Which number of layers brings the electron affinity of SnO (Pmn2_1) to 2.96 eV? We accept anything within 0.03 eV. To find out, we run HSE06@PBE in GPAW. The structures were relaxed beforehand. That was done with PBE+D3(BJ). The catch is that runs exist for 1, 2, 3 and 4 layers and for nothing in between.

Start with 4 layers. The value comes out at 3.20 eV.

With the extreme setting yielding an excessive value in the first run, the remaining candidates all lie on a single side. The subsequent calculation at 2 layers returns 2.96 eV.

That result falls inside the tolerance. The search ends here, with two runs in total.